The target is a formation energy of -0.91 eV/atom, within 0.06 eV/atom. The candidates are 11 crystals that contain boron. Each run uses PBE in SIESTA on one candidate.

Earlier calculations give the mean nearest-neighbour distance for every candidate. They are listed below.

\begin{tabular}{lrr}
\hline
candidate & structure & mean nearest-neighbour distance (Å) \\
\hline
BN & zinc blende & 1.5733 \\
Lu2CoRu5B4 & Cmmm & 2.2938 \\
B2PN & P3m1 & 1.7045 \\
LuMg2B6 & Cmmm & 2.0436 \\
YAl2BSb4 & P3m1 & 2.5987 \\
AlInBN3 & P2\_1 & 1.7510 \\
GaInBAs3 & P3m1 & 2.3397 \\
RbBF4 & P4/mbm & 1.8130 \\
GaBSbAs & P3m1 & 2.3516 \\
BN & wurtzite & 1.5707 \\
HfTiBC & Pmc2\_1 & 2.0404 \\
\hline
\end{tabular}

The choice of candidates is guided by earlier results. For crystals that contain boron, those with a larger mean nearest-neighbour distance mostly have a higher formation energy.

The first run is for LuMg2B6. It gives -0.36 eV/atom. Too high a value calls for a smaller mean nearest-neighbour distance. The next candidate is RbBF4, at 1.8130 Å. The result is -2.66 eV/atom. A linear estimate from the last two results gives a mean nearest-neighbour distance of about 1.9885 Å. The closest remaining candidate is HfTiBC, with 2.0404 Å. Its result is -0.65 eV/atom. The search ends without a match. The results so far place the wanted mean nearest-neighbour distance between 1.8130 Å and 2.0404 Å. None of the untried candidates has a mean nearest-neighbour distance in that range. The closest result is that of HfTiBC, at -0.65 eV/atom. The search used three runs in total.